The task in this entry is to find, among 10 crystals of space group P-4m2, one whose shear modulus is 51 GPa within 2 GPa. Each candidate is calculated separately with PET-OMat-S in UPET. Earlier calculations give the following values of volume per atom for the candidates.

```
candidate    volume per atom (Å³)
Ni2PCl                     15.701
GeSn3O8                    13.402
Ce4MnFe3Si4                18.215
In4SbP2N                   25.528
MnCoNi3Pt3                 13.095
V3Ga2Ni3N2                 11.544
Fe3Co2Pt3                  13.198
TiSi3C4                    11.194
Sc3Ta3Cd2                  20.242
Fe3Pd3Pt2                  14.350
```

In earlier results for crystals of space group P-4m2, crystals with a larger volume per atom mostly had a lower shear modulus. I rely on this when picking the next candidate.

1. The first candidate is V3Ga2Ni3N2, and its shear modulus comes out as 74 GPa.
2. Since the result lies above the target, I choose a candidate with a larger volume per atom. It is Ni2PCl (15.701 Å³), and the result is 23 GPa.
3. A straight line through the last two results puts the target at a volume per atom of about 13.419 Å³. Of the candidates left, GeSn3O8 comes nearest with 13.402 Å³, and it gives 51 GPa.

With this result the crystal matches the target, and I stop.